We calculate the band gap of Al4N3F3 (C2) with PBEsol in GPAW 26.7.0 at several values of the thickness of a film with (100) faces, and stop when it reaches 1.62 eV within 0.03 eV. At present the workflow accepts just the settings 4.1, 8.1, 12.2 and 16.2 Å.

At 16.2 Å, the first calculation yields 1.68 eV. At the outermost setting the first run gives a value that is too high. The remaining candidates all lie on one side, and the next run, with 8.1 Å, gives 1.49 eV. With the target bracketed by 8.1 Å and 16.2 Å, we choose 12.2 Å next and obtain 1.61 eV. This is within the tolerance, so the search ends.